The lattice thermal conductivity at 300 K of FeS2 (Pnnm) should reach 89 W/(m K) within 3 W/(m K). The pressure is varied to find the point. Method: PBEsol, program: VASP 6.6.1. Calculations can be done for 0, 5, 10 and 15 GPa and for no other settings.

Starting point: 0 GPa. Result: 69 W/(m K). Run one was at an extreme setting. The value was below the target. Only one direction is left to search. 10 GPa was tried next. Result: 97 W/(m K).

By a straight line through the last two results, the target lies near 7.1 GPa. 5 GPa is the closest setting available. It yields 83 W/(m K). No setting reaches the target of 89 W/(m K). The neighbouring settings 5 GPa and 10 GPa give results on either side of it. Neither result is within the tolerance. The closer one is 5 GPa, with 83 W/(m K). A straight line between the two results reaches the target at about 7.1 GPa.